Among 8 crystals of three elements, one was sought whose volume per atom came to 12.291 Å³, to within 0.600 Å³. The candidates were calculated one by one with PBE, using VASP.

Already known for all candidates was the mean atomic mass, as shown in the following table.

```json
[
  {"candidate": "SiGeO4", "structure": "I4_1md", "mean atomic mass (u)": 27},
  {"candidate": "WTeO6", "structure": "P4mm", "mean atomic mass (u)": 51},
  {"candidate": "ScInO3", "structure": "R32", "mean atomic mass (u)": 42},
  {"candidate": "GaIn3O6", "structure": "R-3", "mean atomic mass (u)": 51},
  {"candidate": "NiCu2O4", "structure": "Imma", "mean atomic mass (u)": 36},
  {"candidate": "ScAlP2", "structure": "P3m1", "mean atomic mass (u)": 33},
  {"candidate": "KNaTe", "structure": "Pnma", "mean atomic mass (u)": 63},
  {"candidate": "YAl4N5", "structure": "R-3m", "mean atomic mass (u)": 27}
]
```

For crystals of three elements, earlier work had found that the volume per atom tended to be larger when the mean atomic mass was higher. This served as a guide in choosing candidates.

The search began with GaIn3O6, which gave 12.972 Å³. As the value was above the target, ScInO3 was calculated next, having a lower mean atomic mass, 42 u. It gave 12.645 Å³. With this, the crystal in question had been found, and the search concluded.